### Using the share of Cl replaced by Br to reach a given refractive index for LiCl (rock salt)

We look for the share of Cl replaced by Br that brings the refractive index of LiCl (rock salt) to 1.82, with a tolerance of 0.01, using PBEsol calculations in the unnamed code. Calculations are possible at 0, 25, 50, 75 and 100 %, but not at any setting in between.

Starting at 25 %, we obtain 1.78. This lies below the target, and one point alone does not tell us which way to move. At 75 % we obtain 1.85. A straight line through the last two runs reaches the target at about 54 %. The nearest available setting is 50 %, which gives 1.82. The target of 1.82 is met within the tolerance, and the search ends here.